To find which of 12 crystals of space group Pm that contain tin reaches a mean nearest-neighbour distance of 2.643 Å within 0.030 Å, the candidates are calculated one after another with the unnamed plane-wave code at the r2SCAN level.

Listed below is the known mean atomic mass of each candidate crystal.

| candidate | mean atomic mass (u) |
|---|---|
| CuAg3Pd2Sn2 | 104.68 |
| MgScGaSnN4 | 39.22 |
| Ge3SnC4 | 48.08 |
| WMoSn2O10 | 48.37 |
| Ni2CuAg3Sn2 | 92.75 |
| Si4Ge3Sn2Pb2C5 | 65.13 |
| Ni3Cu3Sn2 | 75.52 |
| MgGaInSnN4 | 47.95 |
| Nb3Ir3Si2GeSn | 110.29 |
| AlCu3Ag3Sn | 82.49 |
| Cd3Ni2AgPtSn3 | 111.37 |
| Si4Ge3Sn3PbC5 | 59.60 |

Since earlier results for crystals of space group Pm that contain tin show that those with a higher mean atomic mass mostly have a larger mean nearest-neighbour distance, the mean atomic mass of each candidate offered a guide to where its mean nearest-neighbour distance would lie.

1. Beginning with MgScGaSnN4, one obtains a mean nearest-neighbour distance of 2.015 Å.
2. As the result falls short of the target, the search turns to a crystal with a higher mean atomic mass, namely AlCu3Ag3Sn (82.49 u), and obtains 2.664 Å.

This crystal is therefore the one that was sought, and the search ended there.